This search covers 8 crystals that contain lead. The target is a maximum zone-centre phonon frequency without LO shift of 746.4 cm⁻¹, within 20.0 cm⁻¹, and each candidate gets its own WC run in SIESTA 5.4.2.

Earlier calculations provide the following values of bulk modulus for the candidates.

```
candidate   structure  bulk modulus (GPa)
Ba2ZrPbO6      P4/mmm                 138
BaCa2PbS       P4/mmm                  37
SnPb3O          Pm-3m                  63
BaSrPb2O6       Fm-3m                 111
MgHgPb2As4        I-4                  45
HfTiPb2O6        Amm2                 137
Ti2CdPb          Pmmm                 102
PbTe        rock salt                  47
```

We use a trend from earlier results for crystals that contain lead: where the bulk modulus is higher, the maximum zone-centre phonon frequency without LO shift is mostly higher.

The first candidate is Ti2CdPb. Its maximum zone-centre phonon frequency without LO shift comes out as 230.1 cm⁻¹.

Below target. Ba2ZrPbO6 has a higher bulk modulus, 138 GPa, and gives 734.5 cm⁻¹.

This crystal is the one we were looking for.